Using PET-OMat-S in UPET, we go through 13 crystals that contain tin one at a time, looking for a transverse speed of sound of 2.60 km/s within 0.07 km/s.

For each candidate we already know the mean atomic mass, shown in the table below.

| candidate | mean atomic mass (u) |
|---|---|
| CdAg2SnTe3S (Cm) | 107.7 |
| SiSn (zinc blende) | 73.4 |
| NiCuSn3 (P3m1) | 95.7 |
| MgSnSbP (I2_12_12_1) | 73.9 |
| CuAuPdSn (Pmm2) | 121.4 |
| Sc3SnC (Pm-3m) | 53.1 |
| Si3Ge2Sn2PbC4 (P1) | 60.2 |
| CuAgAuSn (Pmmm) | 121.8 |
| Sn3N4 (I-43d) | 58.9 |
| Sn4Se3S5 (R3m) | 72.7 |
| Ga3Sn (Cm) | 82.0 |
| MgZnSn (half-Heusler) | 69.5 |
| NbSnPbC (P3m1) | 107.7 |

The choice is guided by earlier results for crystals that contain tin, in which those with a higher mean atomic mass mostly have a lower transverse speed of sound.

We begin with Sn4Se3S5, which gives 2.27 km/s. Too low, so we move to a lower mean atomic mass and try Si3Ge2Sn2PbC4 (60.2 u), which gives 2.54 km/s. That matches 2.60 km/s within the tolerance, so this crystal is our answer.